# Search over share of Zn replaced by Mg for a target volume per atom of Zn2Ag (P6_3/mmc)

The target was a volume per atom of 14.97 Å³, within 0.30 Å³, for Zn2Ag (P6_3/mmc), to be reached by choosing the share of Zn replaced by Mg. The calculations were done with r2SCAN in the unnamed plane-wave code. The settings open to the runs were limited to 0, 25, 50, 75 and 100 %.

The starting point was 25 %, where the value came out as 16.11 Å³.

The result lay above the target, and a second point was needed to find the direction. At 50 % the value was 17.78 Å³.

From the last two runs, a linear estimate placed the target near 8 %. The closest setting that could be used was 0 %, where the value was 15.01 Å³.

The result matched the target of 14.97 Å³ within the tolerance, and no further runs were made.

The following table records every run described above, in order of execution.

```json
[
  {"share replaced (%)": 25, "volume per atom (Å³)": 16.11},
  {"share replaced (%)": 50, "volume per atom (Å³)": 17.78},
  {"share replaced (%)": 0, "volume per atom (Å³)": 15.01}
]
```